# Which biaxial strain in the (100) plane gives Ba2TaAlO6 (P4/mmm) the band gap we want

So for Ba2TaAlO6 (P4/mmm), we're looking for the biaxial strain in the (100) plane where the band gap comes out at 2.86 eV, within 0.01 eV. The runs are HSE06@PBE, done in GPAW 26.7.0. The geometries here were relaxed with PBEsol first. These calculations used them as they were. We can't pick any setting we like. We can run at -2, -1, 0, +1 and +2 %, and only there.

The first run is at -2 %, and it gives 2.72 eV.

The first run used the extreme setting. Its value came out too low. That leaves one direction. We try -1 % and get 2.74 eV.

Right direction, too small a step. Next is +1 %. Result: 2.81 eV.

Put a straight line through those two points. The target sits at roughly +2.4 %. We run +2 %, the nearest setting, and get 2.86 eV.

This one is within the tolerance. So we are finished. It took four runs.